Bi2Te3 (single layer): finding the share of Te replaced by S that gives a chosen lattice parameter a

We seek the share of Te replaced by S at which the lattice parameter a of Bi2Te3 (single layer) comes to 4.076 Å, within 0.020 Å. Each run is a calculation with PET-MAD-S 1.6+D3(BJ) in UPET 0.3.1. Calculations can be run only at the settings 0, 16.7, 50, 83.3 and 100 %.

The search starts at 16.7 %, where the value is 4.301 Å. This is too high. One run does not show which way to go, so a second run follows at 0 %. It gives 4.355 Å. A straight line through the last two runs reaches the target at about 86 %. The nearest available setting is 83.3 %, and it gives 4.088 Å. This meets the target of 4.076 Å within the tolerance. The search stops after three runs.